This entry determines, by PBEsol calculations in VASP 6.6.1, the biaxial strain in the (110) plane at which Nb8Ni2SiSn (P422) attains a volume per atom of 16.747 Å³ within 0.020 Å³. I can only run calculations at the following settings: 0, +0.75, +1.5 and +2.25 %.

The first run, at 0 %, gives 16.441 Å³. The value so far is too low. Since stretching a crystal usually gives it more volume, I move to +0.75 %, which gives 16.588 Å³. A linear estimate from the last two runs puts the target near +1.56 %. I run at +1.5 %, the closest available setting, and get 16.734 Å³. With this value inside the tolerance, the search is complete after three runs.